To find the biaxial strain in the (010) plane that gives In2Ir (Fddd) a mean nearest-neighbour distance of 2.756 Å (within 0.003 Å), I ran VASP with PBE at several settings. We can only run it at -1.6, -0.8, 0, +0.8 and +1.6 %.

I started at 0 %. That gave 2.764 Å. The value so far is too high. We know that stretching a crystal usually moves its atoms apart. So I tried -1.6 % next. It gives 2.735 Å.

A straight line through the last two runs reaches the target at about -0.44 %. The nearest available setting is -0.8 %. It gave 2.750 Å. Between -0.8 % and 0 % there is no other setting. The target of 2.756 Å is between their results, yet neither is within the tolerance. So I stop here. The closest is -0.8 %, at 2.750 Å. Interpolating gives about -0.46 %.